We want the minimum direct gap of GeSe (single layer) to be 1.04 eV, within 0.01 eV, and vary the biaxial strain in its plane to get there. The calculations use r2SCAN in VASP. Before these calculations, the structures had been relaxed with LDA. Only the following settings can be run: 0, +0.5, +1 and +1.5 %.

We start at 0 % and obtain 1.00 eV.

First run: extreme setting, value too low. Only the settings on one side remain, so +1 % comes next. Result: 1.09 eV.

A linear estimate through the two latest runs points to about +0.44 %. Taking the nearest setting, +0.5 %, we obtain 1.05 eV.

Since this lies within the tolerance, the setting is accepted and the search ends.

The table below lists all runs described above, in the order in which they were made.

```
strain (%)  minimum direct gap (eV)
0                              1.00
1                              1.09
0.5                            1.05
```